Runs with PBE in VASP 6.6.1 determine at which biaxial strain in the (0001) plane the minimum direct gap of ScGaO3 (R32) comes to 3.18 eV, within 0.05 eV. The available settings are limited to -2.4, -1.2, 0, +1.2 and +2.4 %.

At 0 %, the first run yields 3.70 eV. This lies above the target. To find the direction, a second run is made at −2.4 %, which gives 4.07 eV. The last two runs, joined by a straight line, point to about +3.4 %. The nearest setting, +2.4 %, gives 3.17 eV. This lies within the tolerance, and the search is complete.